## Determination of the thickness of a film with (001) faces at which Fe (bcc) attains a target density of states near the Fermi level

It was to be determined at which thickness of a film with (001) faces the density of states near the Fermi level of Fe (bcc) comes to 1.412 states/eV per atom within 0.020 states/eV per atom. Calculations were performed with GPAW 26.7.0 at the PBEsol level. Structural relaxation had been performed with PBE before the calculations reported here. The accessible settings are restricted to 5.7, 9.9, 14.2 and 18.5 Å, and no runs are possible at any other value.

Initially, 18.5 Å was used, and 1.083 states/eV per atom was obtained.

A value below the target was obtained in the first run, which used a setting at one end of the range. The search is therefore continued on the one remaining side, with 14.2 Å. The result is 1.127 states/eV per atom.

The last step went in the right direction but not far enough. The next run was therefore made further on, at 9.9 Å, and gave 1.152 states/eV per atom.

The previous change proved too small. Proceeding in the same direction, a run at 5.7 Å was carried out and yielded 1.422 states/eV per atom.

This lies within the tolerance, and the search is ended.